Finding a target Debye temperature among crystals of space group I4/mmm

There are 15 crystals of space group I4/mmm to choose from, and the goal is a Debye temperature of 415 K within 20 K. Candidates are calculated in turn with SevenNet-l3i5 in SevenNet 0.13.0. Here is the mean nearest-neighbour distance of each candidate, taken from earlier calculations:

```
candidate  mean nearest-neighbour distance (Å)
CoNi3                                     2.48
NbPt8                                     2.78
Hf3C2N                                    2.29
Ti2N2O                                    1.90
Al6Co                                     2.66
Ni2IrSi6                                  2.37
SnPb4Se5                                  3.08
Sr3Ca5                                    4.05
Co2Cu                                     2.45
La2ScO2                                   2.73
YSc2N3                                    2.24
Ti3C2N                                    2.15
AlPd7                                     2.74
Ni4Ir5                                    2.61
Zr3C2N                                    2.34
```

For crystals of space group I4/mmm, earlier results link a larger mean nearest-neighbour distance to a lower Debye temperature in most cases. This is used to pick the next candidate.

First up is La2ScO2. Its Debye temperature comes out at 225 K. The result is below the target, so I moved to a crystal with a smaller mean nearest-neighbour distance, namely Hf3C2N at 2.29 Å. It gives 498 K. Drawing a straight line through the last two results gives a mean nearest-neighbour distance of roughly 2.42 Å. The closest remaining match is Co2Cu at 2.45 Å, with a result of 412 K. That is within the tolerance, so this crystal is the one being looked for.